Dependence of the minimum direct gap of AlAs (wurtzite) on thickness of a film with (10-10) faces

Calculations with rev-vdW-DF2 in CP2K 2026.2 are used to identify the thickness of a film with (10-10) faces that brings the minimum direct gap of AlAs (wurtzite) to 2.59 eV, within 0.04 eV. The calculations rest on crystal structures obtained beforehand by relaxation with r2SCAN. For this purpose, computations are limited to the values 3.5, 6.9, 10.4 and 13.9 Å.

An initial calculation at 13.9 Å yields 1.74 eV.

At the limit of the range the value obtained was lower than required. The search therefore moves inward to 10.4 Å, for which the calculation gives 1.77 eV.

Although the previous step moved toward the target, it fell short. The search continues further at 3.5 Å, which yields 2.59 eV.

The target is thereby reached within the tolerance, and the search closes after three runs.